## Screening crystals of space group R-3m that contain sulfur by longitudinal speed of sound

Here is the search for a longitudinal speed of sound of 6.6 km/s, within 0.1 km/s, among 12 crystals of space group R-3m that contain sulfur. The longitudinal speed of sound was calculated for one candidate at a time, with MACE-MPA-0 in MACE.

We already have the mean atomic mass for all of them, as listed here.

```
candidate	mean atomic mass (u)
GeSnS2	64
MnS	43
CsCrS2	62
CaMgS2	32
LaTlS2	102
NaSbS2	52
BaMgS2	56
Sc3S2	40
SrMgS2	44
Sc3InFe2S8	44
NbSn3S8	59
CoCuS2	47
```

For crystals of space group R-3m that contain sulfur, previous results suggest that where the mean atomic mass is higher, the longitudinal speed of sound is mostly lower. I let that guide the search.

For MnS, the first candidate, the longitudinal speed of sound came out as 4.8 km/s. Too low, so I moved to a crystal with a lower mean atomic mass, namely CaMgS2 (32 u), which gave 6.8 km/s. Fitting a straight line to the last two results gives a mean atomic mass of 33 u or so for the target. Among the rest, Sc3S2 is closest at 40 u, and its value came to 6.6 km/s. So this is the crystal in question, and the search ended after three runs.